Which of the films with (010) faces that contain boron has the maximum atomic spin moment we want

So we have 11 films with (010) faces that contain boron to pick from. Target maximum atomic spin moment: 0.5 μB, tolerance 0.1 μB. Calculations are PBEsol in GPAW 26.7.0, one crystal at a time.

First, the mean nearest-neighbour distance of each candidate. These come from earlier calculations.

| candidate | crystal structure | film | mean nearest-neighbour distance (Å) |
|---|---|---|---|
| Fe3Co2Ni5B10(010) | – | 7 Å, Co at the surface | 1.9247 |
| CrFeB2(010) | Pmc2_1 | 8.1 Å | 1.9179 |
| Mn2Fe3Ni5B10(010) | – | 7 Å, Mn at the surface | 1.9224 |
| FeB(010) | Pnma | 8.8 Å | 1.9284 |
| FeCoB2(010) | Pmc2_1 | 3.9 Å | 1.8615 |
| MnFeB2(010) | Pmc2_1 | 8.1 Å | 1.9223 |
| FeCoB(010) | Ima2 | 5.0 Å | 1.9918 |
| Fe3Ni5Pd2B10(010) | – | 7 Å, Pd at the surface | 1.9174 |
| Mn2GaB(010) | Pmn2_1 | 12.9 Å | 2.1015 |
| FeB4(010) | Pnnm | 7.9 Å | 1.7409 |
| FeNiB2(010) | P2_1/m | 6.0 Å | 1.9184 |

For films with (010) faces that contain boron, a larger mean nearest-neighbour distance mostly goes with a larger maximum atomic spin moment. That is what earlier results show. So it guides our choice.

Start with Fe3Co2Ni5B10(010). It comes out at 0.8 μB.

Too high. So next we want a smaller mean nearest-neighbour distance. That's Fe3Ni5Pd2B10(010), at 1.9174 Å. It gives 0.8 μB.

Above target. Next is FeCoB2(010), whose mean nearest-neighbour distance is smaller, at 1.8615 Å. We get 2.3 μB.

The rule of thumb didn't hold for FeCoB2(010). Its result is further from the target. The mean nearest-neighbour distance alone doesn't decide it. We carry on. Being too high, this pointed to a crystal with a smaller mean nearest-neighbour distance. The choice was FeB4(010), with 1.7409 Å, and it gave 0.5 μB.

This crystal fits. The search ends here.